Finding the share of Pb replaced by Sn that gives Pb4Te2SeS (C2/m) the lattice parameter b we want

Which share of Pb replaced by Sn gives Pb4Te2SeS (C2/m) a lattice parameter b of 7.63 Å, to within 0.02 Å? We find out by calculating with r2SCAN in VASP. We can only run calculations at 0, 62.5, 87.5 and 100 %, so those are the settings we have to work with.

The first run, at 62.5 %, gives 7.59 Å.

We need a higher value but can't tell the direction from one run, so we check 0 %. It gives 7.69 Å.

Between 0 % and 62.5 % there is no other setting, and the target of 7.63 Å lies between their results. Neither is within the tolerance, so we report the closer one, 62.5 %, with 7.59 Å. Linear interpolation puts the target at about 38 %.